The search looked for an electron affinity of 5.068 eV, within 0.040 eV, among 11 films that contain arsenic. Each candidate was calculated in turn in GPAW 26.7.0 at the r2SCAN+D3(BJ) level. All crystals were taken in structures that had already been relaxed with PBE.

Earlier calculations had given the band gap for each candidate, listed in the table below.

```
candidate            crystal structure                     film  band gap (eV)
AlB2AsP2(11-20)                   P3m1                    8.7 Å            0.8
Al3AsP2(100)                    Pmn2_1                    5.9 Å            0.6
GaInAsP(11-20)                    P3m1                    6.2 Å            1.3
GaInAs2(11-20)                    P3m1                    4.2 Å            2.0
Al5Ga5As6P4(11-20)                   –   10 Å, P at the surface            1.2
Ga4SbAsP2(11-20)                     –   8 Å, As at the surface            1.5
GaIn2As3(11-20)                   P3m1                    4.3 Å            1.8
LiBeAs(100)                     P4/nmm                    9.4 Å            1.4
Al5Ga5Sb4As6(11-20)                  –  10 Å, Sb at the surface            0.6
AlGaSbAs(11-20)                   P3m1                    8.5 Å            1.4
Al3Ga2As3P2(100)                  Imm2                    8.0 Å            1.5
```

For films that contain arsenic, earlier results indicated that the electron affinity was mostly smaller where the band gap was larger. This rule guided the search. The calculation for Al3Ga2As3P2(100), the starting candidate, gave 4.108 eV. Since the value fell short of the target, the next candidate was Al3AsP2(100), with a smaller band gap of 0.6 eV. Its result was 5.091 eV. This was the crystal sought, and the search ended after two runs.